Al3Ga3In2N8 (Pm): in-plane stress against biaxial strain in the (100) plane

Problem: find the biaxial strain in the (100) plane at which the in-plane stress of Al3Ga3In2N8 (Pm) reaches -1.6 GPa within 0.3 GPa. The in-plane stress is calculated with PET-OMAD-S in UPET. The set of permitted settings is restricted to -1, -0.5, +0.5 and +1 %.

The first run, at +0.5 %, gives 1.4 GPa. Present result: too high. Relevant relation: more stretching needs more tensile stress. Next setting: -1 %. Result at -1 %: -2.9 GPa. From the last two runs a linear estimate gives about -0.55 %, so the next run is at -0.5 %, the nearest setting to it. It returns -1.5 GPa. The deviation from -1.6 GPa is within the tolerance. The search is complete after three runs.

A complete record of the runs, in the order carried out, is given below.

```
strain (%)	in-plane stress (GPa)
0.5	1.4
-1	-2.9
-0.5	-1.5
```